We look for the biaxial strain in the (0001) plane that gives KCd4P3 (R-3m) a volume per atom of 23.310 Å³, within 0.090 Å³. Each run is a PET-OMAD-S calculation in UPET. Runs were possible at a fixed set of settings only. These were -3, -1.5, 0, +1.5 and +3 %.

We start at 0 %. The result is 23.771 Å³. It is known that stretching a crystal usually gives it more volume. With the value too high, the search turns to -3 %. The result there is 22.880 Å³.

A linear estimate puts the target at roughly -1.6 %. We try -1.5 %, the nearest setting, and get 23.338 Å³. That is within the tolerance, and the search ends.